**Matching a wanted density of states near the Fermi level among crystals of space group P3m1 that contain rhodium**

Here the aim is to find, among 13 crystals of space group P3m1 that contain rhodium, one with a density of states near the Fermi level of 1.109 states/eV per atom, within 0.040 states/eV per atom. The calculations use PBE in FLEUR and cover one candidate at a time. These calculations start from structures relaxed with PBEsol. The table lists each candidate with its mean atomic mass, which is already known.

| candidate | mean atomic mass (u) |
|---|---|
| PtRhRu2 | 125.03 |
| Cu2PtRh | 106.27 |
| AlCuRh | 64.48 |
| CuRh | 83.23 |
| Rh3Ru7 | 101.62 |
| Pt7Rh3 | 167.43 |
| Co3Rh3Ru2 | 85.96 |
| AlRh | 64.95 |
| PtRhMo2 | 122.47 |
| Al3NiRhIr | 72.46 |
| Co2PtRh | 103.96 |
| NiRh2Ru | 91.40 |
| Al3CoRh | 48.56 |

Among crystals of space group P3m1 that contain rhodium, the mean atomic mass and the density of states near the Fermi level mostly rise together. So a higher mean atomic mass points to a higher density of states near the Fermi level. This guides the next choice.

The search begins with PtRhRu2, which gives 1.225 states/eV per atom. This is too high. So the next candidate should have a lower mean atomic mass. It is PtRhMo2, with a mean atomic mass of 122.47 u. It gives 1.077 states/eV per atom. That matches the target. No further crystal needs to be checked.